Ga2TeSe (Ima2): the biaxial strain in the (001) plane required for a given volume per atom

What biaxial strain in the (001) plane brings the volume per atom of Ga2TeSe (Ima2) to 26.42 Å³, within 0.05 Å³? This was settled by calculations with HSE06, using VASP 6.6.1. Only -1.5, 0, +1.5 and +3 % are available as settings for these runs.

First, a run at 0 % was made, giving 26.02 Å³.

Because the result so far was too low and stretching a crystal usually gives it more volume, +3 % was chosen next. It gave 26.93 Å³.

A straight line through the last two runs reaches the target at about +1.3 %. The nearest available setting, +1.5 %, was run next and gave 26.43 Å³.

With this result the target of 26.42 Å³ is reached within the tolerance, and the search was ended after three runs.